The task is to find the pressure giving MgS (P6_3mc) a density of 2.09 g/cm³, to within 0.01 g/cm³. Runs are done with CHGNet 0.3.0 in the chgnet package. The available settings are limited to 0, 1.5, 3, 4.5 and 6 GPa.

The first result, at 0 GPa, is 2.03 g/cm³.

It is known that pressure raises the density. With the value too low, the next setting is 3 GPa, and it gives 2.14 g/cm³.

By a straight line through the last two points, the target lies near 1.6 GPa. At 1.5 GPa, the closest available, the result is 2.09 g/cm³.

This is within tolerance of the target, so the search ends.